The question is which volume per atom brings the pressure of Mg (bcc) to 5.4 GPa, within 0.4 GPa. Calculations with RPBE in VASP 6.6.1 answer it. Runs are possible only at 20.845, 21.793, 22.286, 22.74, 23.688, 24.636, 25.583 and 26.53 Å³.

The first run, at 24.636 Å³, gives -1.4 GPa. So far the result is too low. Since a smaller volume means a higher pressure, the next setting is 21.793 Å³. It gave 3.1 GPa. A straight line through the last two runs reaches the target near 20.34 Å³. The nearest available setting is 20.845 Å³. It gives 5.3 GPa. The value falls inside the tolerance. The search took three runs in all.